This section describes a search for the strain along [0001] under uniaxial stress that brings the mean nearest-neighbour distance of ZnSiO3 (R32) to 1.8336 Å, within 0.0005 Å. All runs use PBEsol in VASP. Runs can be carried out at -3, -2, -1 and 0 % only.

An initial calculation at 0 % yields 1.8376 Å. With the value too high, the relation that stretching a crystal usually moves its atoms apart determines the side on which to continue. The run at -2 % returns 1.8321 Å. Fitting a straight line to the two most recent runs gives an estimate of about -1.5 %. The nearest setting that can be used is -1 %, where the result is 1.8348 Å. The workflow reports no setting within the tolerance. The target of 1.8336 Å falls between the results for the adjacent settings -2 % and -1 %. The smaller deviation occurs at -1 %, which gives 1.8348 Å, and a straight-line interpolation between the two results reaches the target at about -1.4 %.